We look for the uniaxial strain along z that brings the volume per atom of BeSe (zinc blende) to 17.26 Å³, with a tolerance of 0.03 Å³, using PBE calculations in the unnamed code. Calculations can only be run at the following settings: -3, -2.5, -2, -1.5, -1, -0.5, 0, +0.5, +1, +1.5, +2, +2.5 and +3 %.

A first run at +2 % yields 17.70 Å³. The current value is too high, and stretching a crystal usually gives it more volume. This points towards +1.5 %, where the result is 17.61 Å³.

A straight line through the last two runs reaches the target at about -0.44 %. The nearest available setting is -0.5 %, which gives 17.26 Å³. The target of 17.26 Å³ is met within the tolerance, and the search ends here.

For reference, all of the runs are collected in the following table in the order they were made.

```
strain (%)  volume per atom (Å³)
2                          17.70
1.5                        17.61
-0.5                       17.26
```